There are 14 crystals that contain molybdenum to choose from. The target is a c-axis phonon-limited resistivity at 300 K of 44.5 μΩ cm, with a tolerance of 2.0 μΩ cm. The candidates are calculated one after another with r2SCAN in the unnamed code.

Earlier calculations give the Drude plasma energy for every candidate. We collect them in the following table.

```
candidate	structure	Drude plasma energy (eV)
MoN	WC type	7.8
W2Mo	I4/mmm	7.7
TiAlWMo	P4mm	3.1
Zr3Mo2	R-3m	4.0
Pd5Mo	P-62m	3.1
Ti3Rh2Mo	P4/mmm	3.8
Ni4Mo	I4/m	3.3
Pt4Mo	I4/m	4.1
TaMo	P4/nmm	7.5
TaMoN	R3m	4.3
WMoC	R3m	6.3
NbMo2	I4/mmm	7.3
Ta2Mo3	I4/mmm	7.1
Ti2CuMo	P4/mmm	4.8
```

Among crystals that contain molybdenum, a higher Drude plasma energy mostly goes with a lower c-axis phonon-limited resistivity at 300 K. This is known from earlier results. It helps us choose the next candidate.

The first candidate is Pt4Mo. Its c-axis phonon-limited resistivity at 300 K comes out as 27.7 μΩ cm. The value lies below the target. A crystal with a lower Drude plasma energy is therefore next. This is TiAlWMo, at 3.1 eV. The result is 59.3 μΩ cm. I drew a straight line through the last two results. It meets the target at a Drude plasma energy of roughly 3.6 eV. Ti3Rh2Mo is nearest to this, with 3.8 eV, and gives 44.3 μΩ cm. The result lies within the tolerance. This crystal is the answer, found after three runs.